This entry records a search for the pressure that brings the density of TiMnO3 (R3c) to 4.663 g/cm³, with a tolerance of 0.010 g/cm³. Each run uses rigid-ion Morse in LAMMPS 22 Jul 2025. Calculations are available only at 0, 2.5, 5, 7.5 and 10 GPa.

Starting at 7.5 GPa, the result is 4.841 g/cm³. At this stage the result is too high. It is known that pressure raises the density, so the search moved to 5 GPa, which gave 4.783 g/cm³. A straight line through the last two runs reaches the target at about -0.2 GPa. The nearest available setting is 0 GPa, which gives 4.658 g/cm³. As this is within the tolerance around the target, the search ends.